Among 12 crystals of space group P2, a crystal with a minimum direct gap of 2.934 eV is sought, within a tolerance of 0.100 eV. Each candidate is calculated in turn, with r2SCAN in VASP.

Earlier calculations provide the formation energy for every candidate, as given in the following table.

```
candidate,formation energy (eV/atom)
TaNbIn2O8,-2.61
Al8As5P3,-0.67
SiGeSn2O8,-2.09
LuYTaNbO8,-3.54
LuYTa2O8,-3.58
Hf3SnO8,-3.39
Ga8As5P3,-0.48
YTaNbInO8,-3.06
Ge3SnO8,-1.82
HfSiSn2O8,-2.55
In8As5P3,-0.38
Y2TaNbO8,-3.56
```

In earlier work on crystals of space group P2, crystals with a higher formation energy have mostly shown a smaller minimum direct gap. The next candidate is chosen with this in mind. Starting with LuYTaNbO8, the result was 4.218 eV. The value lies above the target. The next calculation was for HfSiSn2O8, which has a higher formation energy (-2.55 eV/atom), and the result was 3.281 eV. A linear estimate from the last two results placed the target at a formation energy of about -2.18 eV/atom. The nearest candidate left was SiGeSn2O8 (-2.09 eV/atom), which gave 2.929 eV. This identifies the crystal in question, and no further candidates were examined.